The aim is to find which of 10 crystals that contain germanium has a band gap of 1.60 eV, to within 0.10 eV. The band gap is calculated with B3LYP in VASP, one candidate at a time. Before these calculations, the crystal structures were relaxed with PBE. Each candidate is listed below together with its mean atomic mass, which is already known.

```
candidate                  mean atomic mass (u)
SiGe (P6_3mc)                             50.36
Ge5C3 (P-43m)                             49.90
Si3Ge (P-4m2)                             39.22
Sc2GeTe2Se2 (Imm2)                        82.24
ZnGeN2 (P3m1)                             41.51
ZrHfSiGeO8 (Pmmm)                         41.54
TiGeO3 (cubic perovskite)                 33.70
Sc2GeTe4 (Cmme)                           96.13
ZrSiGe2O8 (Pmmm)                          32.71
MgSi2GeO6 (R3)                            24.91
```

For crystals that contain germanium, previous results indicate that the mean atomic mass and the band gap tend to move in opposite directions, a higher mean atomic mass mostly accompanying a smaller band gap. The next candidate is chosen with this in mind.

1. Beginning with ZnGeN2, the result is 0.74 eV.
2. That falls short, so the next candidate is MgSi2GeO6, with a lower mean atomic mass of 24.91 u. The calculation gives 5.13 eV.
3. On a straight line through the two latest results, the target corresponds to a mean atomic mass of about 38.26 u. Among the remaining candidates Si3Ge is nearest, with 39.22 u. Its value is 1.60 eV.

The target is reached with Si3Ge, at 1.60 eV.